The aim is to find, among 8 crystals of space group Ama2, a crystal whose density of states near the Fermi level equals 0.914 states/eV per atom to within 0.040 states/eV per atom. Candidates are evaluated successively by PBE calculations with Quantum ESPRESSO. The following table gives the volume per atom of the candidates, taken from previous calculations.

```
candidate	volume per atom (Å³)
NbV2Al	15.14
NbW3	16.80
NbV2In	16.69
NbV2Ga	14.97
NbV2Zn	14.80
TiW3	16.31
MnFeNiPd	13.23
TaW3	16.85
```

Within crystals of space group Ama2, a larger volume per atom has mostly been found together with a lower density of states near the Fermi level in previous results, and this observation informs which candidate is examined next.

Calculation of the density of states near the Fermi level of NbV2Zn, the first candidate, gives 1.656 states/eV per atom.

The value lies above the target. The next candidate, TaW3, has a larger volume per atom of 16.85 Å³ and gives 0.646 states/eV per atom.

A linear estimate from the two most recent results suggests a volume per atom of approximately 16.31 Å³. The nearest remaining candidate is TiW3, with 16.31 Å³, which yields 0.905 states/eV per atom.

Accordingly, this is the crystal in question, and the search ends here.